Calculations with AM05 in SIESTA 5.4.2 are used to determine the biaxial strain in the (001) plane at which Cd5HgS6 (Cm) has a band gap of 0.94 eV, to within 0.01 eV. The geometries were taken from an earlier relaxation with PBEsol. No settings other than 0, +0.5, +1 and +1.5 % were considered in the runs.

At 0 %, the initial run returns 0.96 eV. With the extreme setting already giving too high a value, the search can only proceed in one direction. The next run therefore uses +1 %, and the value it gives is 0.90 eV. From a linear estimate based on the last two runs, the target should lie near +0.33 %. A run at the nearest available setting, +0.5 %, gives 0.94 eV. This meets the target of 0.94 eV within the tolerance, which concludes the search after three runs.